**Finding the pressure that gives TiSi2 (Fddd) the wanted mean nearest-neighbour distance**

Goal: find the pressure that brings the mean nearest-neighbour distance of TiSi2 (Fddd) to 2.490 Å within 0.003 Å, using PET-MAD-S 1.6 calculations in UPET 0.3.1. The settings open to me are 0, 3, 6 and 12 GPa. Nothing in between can be run.

Starting point: 0 GPa, with a result of 2.519 Å.

Status: the value is too high. From physics, pressure usually brings the atoms closer together. I therefore ran 6 GPa next, which returned 2.491 Å.

That is within tolerance, so I stopped there.